**The Drude plasma energy of LaS (rock salt) as a function of biaxial strain in the (001) plane**

The task is to find the biaxial strain in the (001) plane that brings the Drude plasma energy of LaS (rock salt) to 6.03 eV within 0.01 eV. To this end, calculations were performed with PBEsol in the unnamed code. Only the settings -2.4, -1.6, -0.8 and 0 % are open to calculation in the present work.

The initial run was made at −0.8 % and produced 5.92 eV. As the value is too low and the direction of the dependence is not yet known, a second run followed at 0 %, with the result 5.87 eV. On a straight-line estimate through the last two results, the target lies at about −2.56 %. The next run was therefore made at −2.4 %, the nearest possible setting, and gave 6.05 eV. The target lies between the results at −2.4 % and −0.8 %, so the next run was made at −1.6 %, which lies between them. It gave 5.99 eV. No setting was found. The settings −2.4 % and −1.6 % are neighbours, and their results enclose the target of 6.03 eV, but each lies outside the tolerance. The result of −2.4 %, 6.05 eV, is the closer one. By linear interpolation, the target corresponds to approximately −2.13 %.